### Selecting from crystals that contain copper by mean nearest-neighbour distance

The task is to find, among 15 crystals that contain copper, a crystal with a mean nearest-neighbour distance of 2.80 Å within 0.01 Å. We use r2SCAN+SOC in the unnamed code and treat the candidates one by one. For every candidate the mean atomic mass is already known. The table gives it.

| candidate | mean atomic mass (u) |
|---|---|
| Cu3Sn (I4/mmm) | 77.3 |
| In2CuAgSe4 (I-4) | 89.6 |
| Ti2AlCu (P3m1) | 46.6 |
| Cu2Sn3 (P-3m1) | 96.6 |
| Cu3As (Cu3Au type) | 66.4 |
| CuAg3 (Cu3Au type) | 96.8 |
| CuSn2 (I4/mcm) | 100.3 |
| Cu2HgGeS4 (I-42m) | 66.1 |
| In2CuIr (P4/mmm) | 121.4 |
| Al3Cu2 (P-3m1) | 41.6 |
| Ti3Cu (Pm-3n) | 51.8 |
| Cu2Sb (P4/nmm) | 83.0 |
| V7Cu (Im-3m) | 52.5 |
| ScCuTe2 (I-42d) | 90.9 |
| Al2CuIr (P4/mmm) | 77.4 |

Among crystals that contain copper, a higher mean atomic mass mostly goes with a larger mean nearest-neighbour distance, as earlier results show. The search uses this relation to choose its candidates.

1. The first candidate is Ti2AlCu, and its mean nearest-neighbour distance comes out as 2.67 Å.
2. The value lies below the target. We therefore choose Cu3As, with a higher mean atomic mass of 66.4 u, and obtain 2.62 Å.
3. Against the rule of thumb, the result for Cu3As moves away from the target. The mean atomic mass is thus only part of the picture, and we go on. We are below the target and move to Cu2Sn3, whose mean atomic mass of 96.6 u is higher. This gives 2.68 Å.
4. We are below the target and move to In2CuIr, whose mean atomic mass of 121.4 u is higher. This gives 2.80 Å.

The crystal therefore satisfies the condition, and the search stops here.